Goal: a longitudinal speed of sound of 8.042 km/s for AlGa2N3 (I-4m2), within 0.006 km/s, by choosing the biaxial strain in the (001) plane. Method: PBEsol, run in Quantum ESPRESSO 7.5. Runs are available only at -1, -0.5, 0, +0.5 and +1 %.

First run: at 0 %, the result is 8.076 km/s. The value lies above the target. One point does not fix the direction. So we try +0.5 % next, which gives 8.045 km/s. The result is close enough to 8.042 km/s. The search is complete after two runs.